We want the density of ZrPt3Si3Ge (Pm) to be 10.87 g/cm³, within 0.04 g/cm³. The question is which pressure gives this. Calculations with PBE in CP2K answer it. A calculation is possible at 0, 4, 8 and 12 GPa, but at no other setting.

The first setting is 0 GPa. The value there is 10.56 g/cm³.

The value so far is too low. We know that pressure raises the density. So the next setting is 8 GPa, on the side this points to. It gives 11.15 g/cm³.

The last two runs define a straight line. On it, the target lies at roughly 4.2 GPa. The closest setting we can use is 4 GPa, which gives 10.87 g/cm³.

The result lies within the tolerance. We are done after three runs.